Which of 9 crystals of space group P3m1 has a minimum optical phonon frequency of 16.3 cm⁻¹, to within 2.0 cm⁻¹? To find out, the minimum optical phonon frequency is calculated for one candidate at a time with LDA in CP2K.

The table that follows sets out the volume per atom for each candidate, taken from earlier calculations.

| candidate | volume per atom (Å³) |
|---|---|
| Zn4TeSeS2 | 21.5 |
| Si5Sn | 21.5 |
| SiGe2Sn3 | 26.8 |
| CuHgTeS | 24.2 |
| ZnPb2SeS2 | 22.5 |
| Hg4TeSeS2 | 27.8 |
| Cd4TeSeS2 | 27.3 |
| Ga3InTe4 | 30.5 |
| Si3C | 14.1 |

The choice is guided by what earlier results show for crystals of space group P3m1: those with a larger volume per atom mostly have a lower minimum optical phonon frequency.

First up is CuHgTeS: its minimum optical phonon frequency comes out at 35.9 cm⁻¹. That is too high, so the next candidate should have a larger volume per atom: SiGe2Sn3, with 26.8 Å³. It gives 44.4 cm⁻¹. Here the rule of thumb fails: the value for SiGe2Sn3 moves away from the target, so the volume per atom cannot be all that matters. The search carries on. Since the value is above the target, a crystal with a larger volume per atom comes next. Ga3InTe4, whose volume per atom is 30.5 Å³, yields 17.1 cm⁻¹. With that result, the search has found its crystal, after three runs.